A target formation energy among crystals of space group P-3m1

Which of 13 crystals of space group P-3m1 has a formation energy of -1.5370 eV/atom, within 0.1000 eV/atom? The formation energy is calculated with PBEsol in VASP 6.6.1, one candidate at a time.

For each candidate, the mean nearest-neighbour distance comes from earlier calculations. They are listed below.

| candidate | mean nearest-neighbour distance (Å) |
|---|---|
| Mg2SnO3 | 2.19 |
| Sr3Hf2TaO9 | 2.19 |
| W3Mo5N8 | 2.15 |
| Mn3Ga2Co6Ge | 2.42 |
| CaMn2Te3 | 2.90 |
| In6Au2Sn | 2.87 |
| Nb3CO2 | 2.19 |
| AlInCu2O4 | 1.89 |
| Al2CuRu3 | 2.54 |
| TaVC | 2.10 |
| MnCrTe2 | 2.76 |
| Sr5Ta2Nb2O15 | 2.05 |
| SrSi2Pb2 | 2.90 |

The choice of candidates draws on a trend seen in crystals of space group P-3m1. There, a larger mean nearest-neighbour distance mostly goes with a higher formation energy.

First up is W3Mo5N8, with a result of -0.5601 eV/atom. The result is too high. The next pick is AlInCu2O4, with a smaller mean nearest-neighbour distance of 1.89 Å. It returns -1.5718 eV/atom. This crystal matches -1.5370 eV/atom closely enough. The search is over.